Among 12 crystals that contain scandium, we looked for one with a band gap of 6.323 eV, within 0.200 eV. The band gap was calculated with HSE06 in the unnamed plane-wave code, candidate by candidate. We did not relax the structures here. That had been done earlier with PBEsol. The mean atomic mass did not need calculating. It was known for all candidates, as follows.

```
candidate    structure  mean atomic mass (u)
Sc3GaN4           Pmmm                  32.6
ScAlIn4As5N       P3m1                  76.7
Y3Sc4GaN8         Pmmm                  39.3
Sc2Si2O7          C2/m                  23.5
Sc2GeTe4         I-4m2                  96.1
ScInN2          P4/mmm                  46.9
ScZnAu6             Cm                 161.5
ScIn4SbAs5N       P3m1                  84.6
Sc3GaP4             Cm                  41.1
BaSc2B2O7          R32                  30.1
ScAl2InO6        I-42m                  31.0
Sc3GaIn2N6        C2/m                  43.2
```

For crystals that contain scandium, earlier data linked mean atomic mass and band gap. A higher mean atomic mass mostly came with a smaller band gap. That guided which candidate we tried.

The first candidate was Y3Sc4GaN8. Its band gap came out as 1.145 eV.

The value fell short, so we moved to a lower mean atomic mass. Sc2Si2O7, at 23.5 u, gave 6.460 eV.

That result lay within the tolerance. This was the crystal looked for, found after two runs.